# Finding the isotropic strain that gave SrTiO3 (cubic perovskite) a set energy above the undeformed crystal

Goal: an energy above the undeformed crystal of 59 meV/atom (within 3 meV/atom) for SrTiO3 (cubic perovskite), to be reached by adjusting the isotropic strain. All runs used PBE in the unnamed plane-wave code. Only the settings -3, -1.8, -1.2 and -0.6 % were available for runs.

A first calculation at -1.2 % gave 9 meV/atom. The value so far was too low. Since the energy rises as the crystal is deformed further, the next run used -1.8 %, on the side this pointed to, and gave 20 meV/atom. The change went toward the target but did not reach it. A run further on, at -3 %, gave 58 meV/atom. This result was close enough to the target of 59 meV/atom, within the tolerance, and the search was finished.